The task is to find which of 10 crystals of space group I4_1/amd has a density of 7.67 g/cm³, give or take 0.40 g/cm³. Each candidate is calculated in turn with revPBE, using VASP 6.6.1.

Each candidate comes with a known mean atomic mass, as listed here.

| candidate | mean atomic mass (u) |
|---|---|
| HfSiO4 | 45.10 |
| Co | 58.93 |
| Ni | 58.69 |
| Ge | 72.63 |
| Pt | 195.08 |
| Li | 6.94 |
| Au | 196.97 |
| Pd | 106.42 |
| Sn | 118.71 |
| Cu | 63.55 |

For crystals of space group I4_1/amd, earlier results suggest a useful rule: where the mean atomic mass is higher, the density is mostly higher too. This helps decide which candidate to try.

1. First in line is Pt, with a result of 18.65 g/cm³.
2. The last result lies above the target, which calls for a lower mean atomic mass. The candidate Co, at 58.93 u, yields 8.49 g/cm³.
3. Following a straight line through the latest pair of results gives a mean atomic mass of about 47.94 u. At 45.10 u, HfSiO4 is the closest candidate left, and it gives 6.73 g/cm³.
4. A straight line through the last two results puts the target at a mean atomic mass of about 52.49 u. Of the candidates left, Ni comes nearest (58.69 u), and it gives 8.01 g/cm³.

This is close enough to the target of 7.67 g/cm³, so this crystal is the one the search was looking for, found after four runs.